Calculations with rev-vdW-DF2 in Quantum ESPRESSO 7.5 were used to find the biaxial strain in the (0001) plane that brings the Fermi velocity of Ge2PbC (P3m1) to 5.594 ×10⁵ m/s within 0.010 ×10⁵ m/s. The computed settings are restricted to -3, -2, -1 and 0 %.

The search starts at -1 %, with a result of 5.496 ×10⁵ m/s. Since the result falls short of the target and one run does not indicate the direction, a second calculation was made at -3 %. It yields 5.767 ×10⁵ m/s.

Drawing a straight line through the last two points places the target at about -1.7 %. The run at -2 %, the nearest available setting, gives 5.599 ×10⁵ m/s. The deviation from the target of 5.594 ×10⁵ m/s is within the tolerance, and the search ends after three runs.